Using SevenNet-0 in SevenNet 0.13.0, we look for the pressure at which the volume per atom of Ti6TaVC4 (Cm) equals 12.38 Å³ to within 0.04 Å³. Keep in mind that calculations are available only at 0, 3, 6 and 9 GPa, so the answer has to be one of these settings.

Starting at 3 GPa, we find 12.87 Å³. So far the result is too high. Recall that pressure lowers the volume per atom. Following that, we try 9 GPa next and obtain 12.38 Å³. The result lies within the tolerance, and we are done.